### Tuning the lattice parameter a of Mo3Sb2 (R-3m) by pressure

Which pressure gives Mo3Sb2 (R-3m) a lattice parameter a of 5.69 Å, within 0.01 Å? This is determined with revTPSS in VASP. Calculations can be run at 0, 3, 6 and 9 GPa only.

First run at 0 GPa: 5.73 Å.

So far the result is too high, and because pressure usually shortens the lattice parameters, the search moves to 6 GPa: 5.66 Å.

Taking the last two runs as a straight line, the target falls at about 3.4 GPa. The closest setting available, 3 GPa, yields 5.69 Å.

That is close enough to the target, so the search stops here.